# Search among crystals with the rock-salt structure that contain sulfur for a crystal with the wanted lattice parameter a

Which of these 14 crystals with the rock-salt structure that contain sulfur comes to a lattice parameter a of 5.4337 Å within 0.0400 Å? Candidates are taken one at a time, with CHGNet 0.3.0 calculations in the chgnet package.

Each candidate's mean atomic mass is already on hand and is given in the table below.

```
candidate  mean atomic mass (u)
HgS                       116.3
MnS                        43.5
ZnS                        48.7
LaS                        85.5
SnS                        75.4
GeS                        52.3
NiS                        45.4
CdS                        72.2
NdS                        88.2
SrS                        59.8
PbS                       119.6
MgS                        28.2
ScS                        38.5
YS                         60.5
```

As a guide: in earlier results for crystals with the rock-salt structure that contain sulfur, a higher mean atomic mass usually came with a larger lattice parameter a. The first candidate is NdS, and its lattice parameter a comes out as 5.7520 Å. As the result is above the target, the next candidate should have a lower mean atomic mass. YS, at 60.5 u, comes out at 5.5458 Å. On a straight line through the last two results, the target would lie at a mean atomic mass of roughly 45.4 u. Among the remaining candidates NiS comes closest, with 45.4 u. It gives 4.7192 Å. Linear estimate from the last two results: a mean atomic mass of about 58.5 u. The closest remaining candidate is SrS, at 59.8 u, which gives 6.0679 Å. A straight line through the last two results puts the target at a mean atomic mass of about 53.0 u. Of those left, GeS (52.3 u) is nearest, and it gives 5.4220 Å. This is the crystal we were looking for, so the search stops here.